We want to find the biaxial strain in the (001) plane at which KNaCo4Se4 (C2/m) has a strain normal to the plane of -0.641 %, give or take 0.100 %. The runs use SevenNet-l3i5 in SevenNet. Only the following settings are available for runs: -1.5, -0.75, +0.75 and +1.5 %.

Our first setting is -1.5 %, which gives 1.281 %. We know that a crystal that is stretched in a plane usually gets thinner across it. With the current value too high, the workflow steps to -0.75 % and obtains 0.648 %. A straight line through the last two runs reaches the target at about +0.78 %. The nearest available setting is +0.75 %, which gives -0.666 %. This is within the tolerance of the target, so the search stops here.